The mean nearest-neighbour distance of CaSi (Cmcm) as a function of pressure

We searched for the pressure that brought the mean nearest-neighbour distance of CaSi (Cmcm) to 2.651 Å, to within 0.004 Å, using PBEsol calculations in ABINIT 10.8.3. Only a fixed set of settings was available for the simulations: 0, 2, 4, 6 and 8 GPa.

A first calculation at 0 GPa yielded 2.738 Å.

With the current value too high, the search drew on a basic fact: pressure usually brings the atoms closer together. Following it, the next run was made at 2 GPa and gave 2.713 Å.

Since the last step had not gone far enough, a run at 4 GPa followed. It gave 2.690 Å.

A straight line through the last two runs reached the target at about 7.4 GPa. The nearest available setting was 8 GPa, which gave 2.651 Å.

That was close enough to 2.651 Å, and the search ended after four runs.